The objective is to find, among 11 crystals that contain platinum, a crystal whose mean nearest-neighbour distance is 2.7843 Å within 0.0090 Å. Each candidate is calculated separately with PET-OMAD-S in UPET 0.3.1.

The mean atomic mass of each candidate is already known and is listed below.

| candidate | mean atomic mass (u) |
|---|---|
| Zn3Pt3SiSn (Amm2) | 116.02 |
| Ag2Au3Pt4Sn3 (P-3m1) | 161.92 |
| K2PtCl4 (P4/mmm) | 59.30 |
| Pt3Ir (Cu3Au type) | 194.37 |
| La2Pd3Pt3 (P-4m2) | 147.79 |
| Ta2PtRu (I4/mmm) | 164.51 |
| ZnPt (CsCl type) | 130.23 |
| Pt2Bi (P4/nmm) | 199.71 |
| Sc2GaPt8Sb (R3m) | 153.50 |
| Al8Ni2PtRu (C2) | 52.45 |
| Pt3Ru (Cu3Au type) | 171.58 |

Within crystals that contain platinum, earlier results show a larger mean nearest-neighbour distance for most of those with a higher mean atomic mass. This serves as a guide in choosing among the candidates.

The search begins with Zn3Pt3SiSn. Its mean nearest-neighbour distance is calculated as 2.5624 Å. Since the result falls short of the target, the next candidate should have a higher mean atomic mass. This is Pt3Ir (194.37 u), which gives 2.7536 Å. With the result too low, a candidate with a higher mean atomic mass is selected, namely Pt2Bi at 199.71 u. It yields 2.7871 Å. This is the crystal that was sought, and the search ends.